Using PET-OMAD-S in UPET, we search for the share of Si replaced by Sb at which the distance to the site's neighbours of Si4C (I-4m2) equals 2.2838 Å within 0.0100 Å. At present, runs can be done only at 0, 2.5, 6.25 and 12.5 %.

We start at 2.5 % and obtain 2.4663 Å.

Too high. One point gives no direction, so the second run is at 0 %, giving 2.2845 Å. The result meets the target of 2.2838 Å within tolerance, and the search is complete.